Calculations with r2SCAN in the unnamed plane-wave code are used to find the biaxial strain in the (0001) plane at which the volume per atom of CaPd5 (P6/mmm) comes to 17.565 Å³, within 0.040 Å³. The available runs cover -1.6, -0.8, 0, +0.8 and +1.6 % and nothing in between.

At 0 %, the first calculation yields 17.901 Å³. It is known that stretching a crystal usually gives it more volume. With the current value too high, the search moves to −1.6 % and obtains 17.545 Å³. This result falls inside the tolerance, and the search stops here. By interpolation between the runs, the setting for exactly 17.565 Å³ is roughly −1.510 %.